Using UPET 0.3.1 with PET-OMAD-S, the formation energy is calculated for candidates from 10 crystals that contain selenium, one at a time, until one reaches -0.49 eV/atom within 0.04 eV/atom. Each candidate's mean atomic mass is known beforehand and is given in the table below.

| candidate | structure | mean atomic mass (u) |
|---|---|---|
| KSeCN | Pbcm | 36.0 |
| Mg6TeSe2S3 | Cm | 44.0 |
| Hg6Te3SeS2 | Pmmm | 144.1 |
| GaCdSbSe | R3m | 95.7 |
| LiCuAg2Se2 | P-6m2 | 74.0 |
| Zn3HgTeSe2S | Pm | 89.3 |
| Mg2ZnCd4Se7 | R3m | 79.7 |
| MgCd7Te5Se3 | Cm | 105.4 |
| SrLi4Se2Br2 | P4/mmm | 48.1 |
| BiSb3Te4Se2 | Cm | 124.3 |

Among crystals that contain selenium, a higher mean atomic mass has mostly gone with a higher formation energy in earlier results. This trend is used to choose which candidate to try.

Mg6TeSe2S3 is taken first, and its formation energy is -1.24 eV/atom. This is too low, so a crystal with a higher mean atomic mass comes next: GaCdSbSe, whose mean atomic mass is 95.7 u. It gives -0.34 eV/atom. Linear estimate from the last two results: mean atomic mass about 87.1 u. Closest remaining candidate: Zn3HgTeSe2S, at 89.3 u. Result: -0.47 eV/atom. This crystal is therefore the one being looked for.